Which of 13 point defects in crystals that contain silver has a defect formation energy of 0.744 eV, within 0.090 eV? The defect formation energy was calculated with PBEsol in VASP, one candidate at a time.

For reference, here is the maximum shift of a host atom of every candidate, taken from previous calculations.

| candidate | crystal structure | defect | max. shift of a host atom (Å) |
|---|---|---|---|
| AgAu2 | Immm | Ag vacancy, cell of 26 atoms | 0.05 |
| In4CuAg | I422 | Ag vacancy, cell of 23 atoms | 0.12 |
| MgAg6Cl8 | Fm-3m | Cl vacancy (6-fold site), cell of 29 atoms | 0.92 |
| Ag5PS4Cl2 | Amm2 | Ag vacancy (3-fold site), cell of 35 atoms | 0.60 |
| LaAg2 | cubic Laves | Ag interstitial, cell of 25 atoms | 0.96 |
| AgAuF4 | I4/mcm | Ag vacancy, cell of 23 atoms | 0.25 |
| Ta3Ag | Pm-3n | Ta-on-Ag antisite, cell of 32 atoms | 0.02 |
| InAgPt3O8 | R3m | O vacancy (site 4 of 4), cell of 25 atoms | 0.74 |
| AgCl | rock salt | Ag interstitial, cell of 33 atoms | 1.10 |
| YAg | CsCl type | Y-on-Ag antisite, cell of 32 atoms | 0.15 |
| BaAg4Sb2 | R-3m | Ag vacancy (7-fold site), cell of 27 atoms | 0.26 |
| Ta2Cu3Ag | P3m1 | Ta-on-Ag antisite, cell of 24 atoms | 0.09 |
| Al6Ag | C2/m | Ag-on-Al antisite (next to 3 Ag and 9 Al), cell of 28 atoms | 0.07 |

For point defects in crystals that contain silver, previous calculations suggest a simple rule: where the maximum shift of a host atom is larger, the defect formation energy is mostly higher. The next candidate is picked accordingly.

The search begins with the Ag vacancy in BaAg4Sb2, which gives 0.444 eV.

The value falls short, which points to a crystal with a larger maximum shift of a host atom. Next is the O vacancy in InAgPt3O8 (0.74 Å), giving 1.976 eV.

Above the target, so the search turns to a smaller maximum shift of a host atom. For the Ag vacancy in Ag5PS4Cl2, with a maximum shift of a host atom of 0.60 Å, the result is 0.697 eV.

This crystal meets the target of 0.744 eV and is the one we wanted. The search took three runs.